# Locating the biaxial strain in the (110) plane that yields the required phonon-limited hole mobility at 300 K in the strained plane in Si (diamond)

This entry records a search for the biaxial strain in the (110) plane that brings the phonon-limited hole mobility at 300 K in the strained plane of Si (diamond) to 858.8 cm²/(V s), with a tolerance of 20.0 cm²/(V s). Each run uses PBEsol in Quantum ESPRESSO 7.5. Mobilities combine HSE06 bands (VASP) with GGA electron–phonon couplings (Quantum ESPRESSO). Runs can be carried out at 0, +0.75, +1.5 and +2.25 %, and nowhere in between.

At 0 %, the first calculation gives 548.7 cm²/(V s). A value below the target from the first run, taken at an end of the range, leaves only one direction open. Next in that direction is +0.75 %, with a result of 702.0 cm²/(V s).

A straight line through the last two runs reaches the target at about +1.52 %. The nearest available setting is +1.5 %, which gives 864.0 cm²/(V s). The target is met at +1.5 %, where the value is 864.0 cm²/(V s). The search took three runs.